**Which pressure gives the wanted lattice parameter b for Ba2Sc4ZrHfO12 (Pm)**

At which pressure does the lattice parameter b of Ba2Sc4ZrHfO12 (Pm) equal 8.20 Å, within 0.01 Å? Calculations with PBEsol in VASP settle it. Settings are fixed in advance. They are 0, 4, 8 and 16 GPa, and runs are possible at these only.

The opening run uses 8 GPa. It yields 8.08 Å. So far the result is too low. Since pressure usually shortens the lattice parameters, the search moves to 0 GPa. That run gives 8.20 Å. This lies within the tolerance. The search took two runs.